Biaxial strain in the (001) plane and the volume per atom of Mg3BN3 (P4/mmm)

For Mg3BN3 (P4/mmm), the biaxial strain in the (001) plane is sought that gives a volume per atom of 10.491 Å³ to within 0.030 Å³. Each setting is evaluated with PBEsol in VASP. Runs can be carried out at -3, -2, -1 and 0 %, and at no other settings.

A first calculation is made at −3 % and gives 10.134 Å³. It is known that stretching a crystal usually gives it more volume. With the current value too low, the search therefore continues at −1 %, where the result is 10.473 Å³. The result is close enough to the target value of 10.491 Å³, so the search ends after two runs.